### Finding the uniaxial strain along z at which K3Sb (P6_3/mmc) reaches a target band gap

To answer at which uniaxial strain along z the band gap of K3Sb (P6_3/mmc) reaches 0.41 eV within 0.01 eV, runs with PBEsol in the unnamed plane-wave code are carried out. Within this work, runs are possible at 0, +0.75, +1.5, +2.25 and +3 % and at no other settings.

With 0 % as the first setting, the result is 0.43 eV. A value that is too high at an end of the range leaves just one direction to go. So the search moves to +1.5 %. This run gives 0.38 eV.

The last two runs, joined by a straight line, place the target at about +0.60 %. At +0.75 %, the nearest setting to that, the result is 0.41 eV. Since this result is close enough to the target of 0.41 eV, the search ends.